## Searching among crystals of space group Pmn2_1 for a chosen formation energy

Among 13 crystals of space group Pmn2_1, the search is for a crystal with a formation energy of -1.136 eV/atom, allowing 0.060 eV/atom. Each candidate's formation energy is computed in turn with PBE in SIESTA 5.4.2.

Each candidate's mean atomic mass is known from the outset and appears in the table below.

| candidate | mean atomic mass (u) |
|---|---|
| V2RuWO10 | 39.06 |
| NiPtSi2 | 77.49 |
| ZrNiSi2 | 51.52 |
| LaNbSi2 | 72.00 |
| NbBiO4 | 60.98 |
| SrHfRu2Ge2 | 102.25 |
| Sr4PdPb | 110.68 |
| TiWO5 | 44.53 |
| NiPtGe2 | 99.76 |
| NiPdSi2 | 55.32 |
| ZrTiSi2 | 48.82 |
| ZrVN | 52.06 |
| Sn2SeS | 87.11 |

Previous results for crystals of space group Pmn2_1 reveal that the mean atomic mass and the formation energy tend to rise together, those with a higher mean atomic mass mostly having a higher formation energy. This helps to narrow the search.

The search starts with LaNbSi2, which gives -0.562 eV/atom. Too high, then. Moving to a lower mean atomic mass leads to ZrVN (52.06 u), for which the calculation returns -1.117 eV/atom. This crystal fulfils the requirement, and no further candidates need to be examined.